We look for the strain along [001] under uniaxial stress at which LiLu2Pt (Heusler) has a mean nearest-neighbour distance of 2.938 Å (to within 0.001 Å), using PBEsol in VASP. Runs can be performed at -0.8, 0, +0.8 and +1.6 %, but not at any intermediate setting.

A first run at 0 % gives 2.942 Å. Given that stretching a crystal usually moves its atoms apart, we step from a result that is too high to −0.8 %. There we find 2.939 Å. This lies within the tolerance, which completes the search.